We determine the biaxial strain in the (010) plane at which TiSn3Se4S4 (C2/m) attains a mean nearest-neighbour distance of 2.570 Å to within 0.001 Å, using r2SCAN in VASP 6.6.1. Only the settings 0, +1, +2 and +3 % are admissible for the calculations.

Starting from 0 %, the calculation gives 2.559 Å.

The value obtained so far is too low. It is known that stretching a crystal usually moves its atoms apart, so the search moves to +2 % and obtains 2.570 Å. This value falls inside the tolerance, which concludes the search.